# Adjusting share of Se replaced by Te to obtain a given lattice parameter b for Ta2PdSe3S3 (single layer)

Aim: the share of Se replaced by Te that brings the lattice parameter b of Ta2PdSe3S3 (single layer) to 18.6842 Å, within 0.0040 Å. Method: MACE-MPA-0 in MACE 0.3.16. I can run the calculations only at the following settings: 0, 33.3, 66.7 and 100 %.

Run 1 is at 66.7 %. It gives 19.0027 Å.

This is too high. With only one run, I cannot tell which way to go, so I try 33.3 % next. It gives 18.6832 Å. This is close enough to 18.6842 Å, so no further run is needed.